Selection from crystals of space group C2 that contain nitrogen by band gap

Which of 10 crystals of space group C2 that contain nitrogen has a band gap of 3.29 eV, within 0.10 eV, is examined here with LDA in SIESTA 5.4.2, the band gap being calculated for one candidate at a time.

The table below lists the known mean atomic mass of each candidate.

```json
[
  {"candidate": "Sc2B3N5", "mean atomic mass (u)": 19.24},
  {"candidate": "Al2B3N5", "mean atomic mass (u)": 15.64},
  {"candidate": "Si3Ge3N8", "mean atomic mass (u)": 29.59},
  {"candidate": "Hf2SiGe3N8", "mean atomic mass (u)": 51.07},
  {"candidate": "Ta3Nb3PN5", "mean atomic mass (u)": 76.88},
  {"candidate": "TaNbCN", "mean atomic mass (u)": 74.97},
  {"candidate": "ZrHfTi4N6", "mean atomic mass (u)": 45.44},
  {"candidate": "HfSi2Ge3N8", "mean atomic mass (u)": 40.33},
  {"candidate": "In5As3N2", "mean atomic mass (u)": 82.69},
  {"candidate": "Ga2In8As8PN", "mean atomic mass (u)": 85.12}
]
```

For crystals of space group C2 that contain nitrogen, it is known from earlier results that the band gap is mostly smaller where the mean atomic mass is higher. This relation served as a guide in the search.

The search is begun with Sc2B3N5, giving 1.69 eV. To raise the result, a crystal with a lower mean atomic mass is selected: Al2B3N5 (15.64 u). Its calculation yields 3.27 eV. This crystal meets the target within the tolerance and is thus the one being looked for.